## Finding a crystal with a chosen linear thermal expansion coefficient at 300 K among crystals of space group R-3m that contain boron

Among 11 crystals of space group R-3m that contain boron, we search for one with a linear thermal expansion coefficient at 300 K of 4.8 ×10⁻⁶/K within 0.1 ×10⁻⁶/K, calculating each candidate separately with PBEsol in Quantum ESPRESSO. The formation energy of each candidate is known from earlier calculations and is listed in the table below.

| candidate | formation energy (eV/atom) |
|---|---|
| Ti2NbB6 | -1.032 |
| TiNb2B6 | -0.922 |
| TiV2B6 | -0.903 |
| V2MoB6 | -0.643 |
| Ta2AlB6 | -0.497 |
| Ti2TaB6 | -1.027 |
| Ti2MoB6 | -0.908 |
| Sc2ZrB6 | -0.958 |
| Y2MgB6 | -0.432 |
| Hf2VB6 | -0.917 |
| TiMo2B6 | -0.634 |

The choice was guided by earlier results for crystals of space group R-3m that contain boron, among which those with a higher formation energy mostly also have a larger linear thermal expansion coefficient at 300 K. For the first candidate, TiNb2B6, the result is 5.0 ×10⁻⁶/K. The value lies above the target. The next candidate, Sc2ZrB6, has a lower formation energy of -0.958 eV/atom and gives 5.2 ×10⁻⁶/K. Sc2ZrB6 moves the result away from the target instead of closer, so other factors besides the formation energy matter. The search goes on. Since the value is too high, the next candidate is Ti2NbB6, with a lower formation energy of -1.032 eV/atom. Its result is 4.8 ×10⁻⁶/K. This crystal is therefore the one the search was looking for.